### A crystal with a set net spin moment per atom among crystals that contain zinc

11 crystals that contain zinc are candidates. Target net spin moment per atom: 0.262 μB, within 0.040 μB. Each is calculated in turn with PBEsol in SIESTA.

The mean nearest-neighbour distance of each candidate is known from earlier calculations.

| candidate | structure | mean nearest-neighbour distance (Å) |
|---|---|---|
| LaMnZn2 | P4/mmm | 2.7537 |
| MnZnS2 | Cm | 2.3193 |
| MnZn3 | Cmmm | 2.6285 |
| ZnCo3C | Pm-3m | 1.9960 |
| MnZn | CsCl type | 2.5378 |
| MnZn5Te6 | P3m1 | 2.6610 |
| ZnCo4Ge3 | R3 | 2.3532 |
| MnZn3 | Cu3Au type | 2.6394 |
| MnZnBe4 | F-43m | 2.2433 |
| Mn2ZnTe4 | spinel | 2.6716 |
| ZnNi2O4 | spinel | 1.9400 |

The choice is guided by earlier results for crystals that contain zinc: where the mean nearest-neighbour distance is larger, the net spin moment per atom is mostly larger. The first candidate, MnZn3 (Cmmm), gives 0.628 μB. To bring the result down, ZnCo4Ge3 was tried, having a smaller mean nearest-neighbour distance of 2.3532 Å. It gives 0.250 μB. This is the crystal sought, found after two runs.